# Silicon-doped crystals that contain oxygen selected by substitution energy

Among 16 silicon-doped crystals that contain oxygen, one with a substitution energy of -4.280 eV within 0.300 eV is sought. Candidates are calculated one after another using r2SCAN in VASP 6.6.1.

The distance to the site's neighbours of every candidate is known from earlier calculations and is given in the following table.

```json
[
  {"candidate": "IrO2", "crystal structure": "P4_2/mnm", "defect": "Si-doped, cell of 24 atoms", "mean distance to neighbours (Å)": 1.826},
  {"candidate": "LiIO3", "crystal structure": "P6_3", "defect": "Si-doped, cell of 30 atoms", "mean distance to neighbours (Å)": 1.571},
  {"candidate": "ZnN2O6", "crystal structure": "Pa-3", "defect": "Si-doped, cell of 36 atoms", "mean distance to neighbours (Å)": 1.556},
  {"candidate": "La2O3", "crystal structure": "P-3m1", "defect": "Si-doped, cell of 30 atoms", "mean distance to neighbours (Å)": 2.969},
  {"candidate": "HfSnO4", "crystal structure": "Cmmm", "defect": "Si-doped, cell of 24 atoms", "mean distance to neighbours (Å)": 1.854},
  {"candidate": "Al3GaO6", "crystal structure": "Cm", "defect": "Si-doped, cell of 30 atoms", "mean distance to neighbours (Å)": 1.831},
  {"candidate": "Li2GeO3", "crystal structure": "Cmc2_1", "defect": "Si-doped, cell of 36 atoms", "mean distance to neighbours (Å)": 1.649},
  {"candidate": "TaAlO4", "crystal structure": "Cmmm", "defect": "Si-doped, cell of 24 atoms", "mean distance to neighbours (Å)": 1.809},
  {"candidate": "NbAsO5", "crystal structure": "P4/nmm", "defect": "Si-doped, cell of 28 atoms", "mean distance to neighbours (Å)": 1.625},
  {"candidate": "AlGaCu2O4", "crystal structure": "P-3m1", "defect": "Si-doped, cell of 32 atoms", "mean distance to neighbours (Å)": 1.817},
  {"candidate": "CdGeO3", "crystal structure": "R-3c", "defect": "Si-doped, cell of 40 atoms", "mean distance to neighbours (Å)": 1.831},
  {"candidate": "KPTeH2O3", "crystal structure": "Cm", "defect": "Si-doped, cell of 32 atoms", "mean distance to neighbours (Å)": 1.644},
  {"candidate": "ZrGeO4", "crystal structure": "I4_1/a", "defect": "Si-doped, cell of 24 atoms", "mean distance to neighbours (Å)": 1.665},
  {"candidate": "Y2CN2O2", "crystal structure": "P6_3/mmc", "defect": "Si-doped, cell of 42 atoms", "mean distance to neighbours (Å)": 1.572},
  {"candidate": "GaPbBO4", "crystal structure": "Pnma", "defect": "Si-doped, cell of 28 atoms", "mean distance to neighbours (Å)": 1.816},
  {"candidate": "Ag2CO3", "crystal structure": "P2_1/m", "defect": "Si-doped, cell of 36 atoms", "mean distance to neighbours (Å)": 1.608}
]
```

Earlier results for silicon-doped crystals that contain oxygen show that those with a larger distance to the site's neighbours mostly have a higher substitution energy. This trend guides the choice of candidates.

1. Si-doped Ag2CO3 is taken first and gives -3.387 eV.
2. Since the result is too high, Si-doped LiIO3 is chosen next for its smaller distance to the site's neighbours (1.571 Å). Its calculation yields -3.831 eV.
3. As the result exceeds the target, the next candidate has a smaller distance to the site's neighbours. This is Si-doped ZnN2O6, at 1.556 Å, which gives -4.376 eV.

This crystal thus meets the target of -4.280 eV within the tolerance and ends the search after three runs.